### Selecting among crystals of four elements a crystal with a chosen elastic constant C11

This section shows how to search a set of 11 crystals of four elements for an elastic constant C11 of 238 GPa, within 10 GPa. The elastic constant C11 of each candidate is calculated in turn with SevenNet-l3i5 in SevenNet.

The table below lists the mean nearest-neighbour distance of each candidate, as known from earlier calculations.

```
candidate           mean nearest-neighbour distance (Å)
Ti2VCN2 (I4mm)                                     2.08
Re3MoTe4S4 (R3m)                                   2.50
TiTaNbC3 (I4mm)                                    2.20
AlNiCuIr (R3m)                                     2.47
YScInN3 (I4mm)                                     2.28
AlAgPtIr (P4mm)                                    2.67
NbAlWC (P-6m2)                                     2.32
AlCoNiRe (P4mm)                                    2.49
Nb2VCN2 (I4mm)                                     2.11
NiPt2IrGe2 (P-4m2)                                 2.46
Mn2Cu2PbAs (P4mm)                                  2.64
```

It helps to know a trend seen in earlier results for crystals of four elements: a larger mean nearest-neighbour distance usually comes with a lower elastic constant C11. We rely on this trend when picking candidates.

1. Our starting candidate is YScInN3, whose elastic constant C11 is found to be 290 GPa.
2. Because this is too high, the next run is for NbAlWC, a crystal with a larger mean nearest-neighbour distance (2.32 Å). It yields 242 GPa.

Its value matches the target of 238 GPa within the tolerance, so this crystal is the one we sought.